Which strain along [0001] under uniaxial stress puts the band gap of YAl3O6 (R3) at 4.978 eV, within 0.020 eV? Calculations with LDA in the unnamed plane-wave code settle it. Runs are only available at -3.6, -2.4, -1.2 and 0 %.

I started at 0 % and got 5.196 eV. The value from the first run, at the edge of the available settings, is too high. That leaves one direction only, and −1.2 % gives 5.086 eV. A linear estimate from the last two runs points to about −2.4 %, so I ran the nearest setting, −2.4 %: 4.968 eV. That is close enough, so the search stops after three runs.